This search looks for the pressure that brings the density of In7Ni4Cu3 (P3m1) to 8.771 g/cm³, within 0.100 g/cm³, using PET-OMat-S in UPET. We can run at 0, 5, 10 and 20 GPa, nothing in between.

At 0 GPa the result is 7.250 g/cm³. Pressure raises the density. With the current value too low, that points to 5 GPa, which gives 8.235 g/cm³. A straight line through the last two runs reaches the target at about 7.7 GPa. The nearest available setting is 10 GPa, which gives 8.726 g/cm³. Close enough to 8.771 g/cm³, and the search stops here.